The question is which pressure brings the maximum zone-centre phonon frequency without LO shift of BaF2 (fluorite) to 302.42 cm⁻¹, within 3.00 cm⁻¹. Calculations with PBEsol in VASP answer it. Runs are possible only at 0, 4, 8 and 12 GPa.

First setting: 0 GPa. Result: 242.81 cm⁻¹. The first setting lay at the edge of the range. The resulting value was too low. The search could only continue in one direction. It continued with 8 GPa. The value there is 287.83 cm⁻¹.

A straight line through the last two runs reaches the target near 10.6 GPa. The nearest available setting is 12 GPa. It gives 304.19 cm⁻¹. This matches the target within the tolerance. The search ends here.